### Screening of crystals that contain cadmium by band gap

To find which of 13 crystals that contain cadmium has a band gap of 2.38 eV within 0.07 eV, calculations with mBJ in VASP 6.6.1 were carried out candidate by candidate. Prior to these calculations, the structures were relaxed with r2SCAN. The following table gives the known mean atomic mass of every candidate.

| candidate | structure | mean atomic mass (u) |
|---|---|---|
| Cd8SeS7 | P2/m | 75.2 |
| CdSnO3 | Pnma | 55.8 |
| Zn3Cd5Te2Se2S4 | Cm | 81.2 |
| MgCd3O4 | Pm | 53.2 |
| ZnCd5S6 | C2/m | 68.3 |
| Mg2ZnCd3S6 | P2/m | 53.6 |
| CdSiAs2 | I-42d | 72.6 |
| Cd4TeSe3 | P3m1 | 101.8 |
| MgCdO2 | R3m | 42.2 |
| Cd4Hg2SeS5 | P3m1 | 90.8 |
| MgZnCd2Se4 | P1 | 78.8 |
| Cd3As2 | P4_2/nmc | 97.4 |
| Mg4ZnCdO6 | P-3m1 | 30.9 |

Among crystals that contain cadmium, a higher mean atomic mass has been found in earlier results to go mostly with a smaller band gap, and the choice of candidates was guided accordingly. First, Mg2ZnCd3S6 was calculated, yielding a band gap of 1.61 eV. As the value fell short of the target, MgCdO2, whose mean atomic mass is lower at 42.2 u, was calculated next and gave 2.40 eV. The result matches the target of 2.38 eV, and the search among the crystals was ended.